The aim is to find, among 9 crystals that contain sulfur, one with a minimum direct gap of 1.286 eV, within 0.060 eV. Candidates are calculated one after the other with r2SCAN+D3(BJ) in GPAW. The crystal structures were relaxed beforehand with r2SCAN. For each candidate, the mean atomic mass is known in advance. The table lists it.

| candidate | mean atomic mass (u) |
|---|---|
| Cd4Te2SeS (P3m1) | 102 |
| Li2S (Pn-3m) | 15 |
| Al2CS (P-4m2) | 25 |
| Zn3SeS2 (P6_3mc) | 57 |
| KAgGeS3 (P2_1) | 53 |
| Cu2S (Pn-3m) | 53 |
| MgCu2SiSe2S2 (Fmm2) | 50 |
| ZnCdHgS3 (P3m1) | 79 |
| ZnAlAsS (R3m) | 50 |

For crystals that contain sulfur, earlier results link a higher mean atomic mass to a smaller minimum direct gap in most cases. Candidates are chosen with this in mind. First, Li2S is calculated. Result: 3.630 eV. This is too high, so the next candidate has a higher mean atomic mass: Cd4Te2SeS, with 102 u. It gives 0.577 eV. A straight line through the last two results puts the target at a mean atomic mass of about 82 u. Of the remaining candidates, ZnCdHgS3 comes nearest (79 u) and gives 0.939 eV. A straight line through the two latest results gives a mean atomic mass of about 57 u. Zn3SeS2 comes nearest with 57 u, and its result is 2.188 eV. After four runs, the search stops without a result. The target was 1.286 eV. The results and the search rule place the mean atomic mass of the wanted crystal between 57 u and 79 u, and none of the remaining candidates has a mean atomic mass in this interval. The nearest value came from ZnCdHgS3, at 0.939 eV.